Tuning GaIn3As3P (Pmm2) to a set transverse strain through the strain along [100] under uniaxial stress

This entry searches for the strain along [100] under uniaxial stress at which GaIn3As3P (Pmm2) has a transverse strain of −0.24 %, within 0.04 %. All runs use LAK in VASP 6.6.1. Runs are available only at -1.5, -0.75, +0.75 and +1.5 %.

Starting at +1.5 % gives −0.35 %.

The value so far is too low. Since a crystal that is stretched in one direction usually shrinks across it, the next setting is +0.75 %. It gives −0.17 %. No available setting hits −0.24 %. Between +0.75 % and +1.5 % the result crosses the target, but both ends fall outside the tolerance. Nearest: +0.75 %, −0.17 %. Straight-line estimate: about +1.04 %.